# Finding a target transverse speed of sound among crystals of space group Pm

Which of 11 crystals of space group Pm has a transverse speed of sound of 1.4 km/s, within 0.1 km/s? The transverse speed of sound is calculated for one candidate at a time, with PET-MAD-S 1.6 in UPET 0.3.1. For each candidate, the volume per atom has already been calculated. These values are collected in the following table.

```
candidate    volume per atom (Å³)
Ti3TaSi4                    14.78
ZnHg3Te2Se2                 30.70
YScAl4N6                    10.50
HfTi7Si8                    15.10
Si7SnC8                     11.04
InCuSeS                     22.80
CsRb3Ba4I12                 48.01
In8Sb3As5                   30.77
Ba4ClF7                     20.56
Hf5GeN8                     15.22
Zr4GeAs7                    19.26
```

Since earlier results for crystals of space group Pm show that a larger volume per atom mostly comes with a lower transverse speed of sound, the candidates are chosen with this in mind.

1. The first candidate is Hf5GeN8, and its transverse speed of sound comes out as 2.2 km/s.
2. The result exceeds the target. The next candidate therefore has a larger volume per atom: Ba4ClF7 (20.56 Å³), which gives 1.4 km/s.

The result falls within the tolerance, and the search among the crystals stops here after two runs.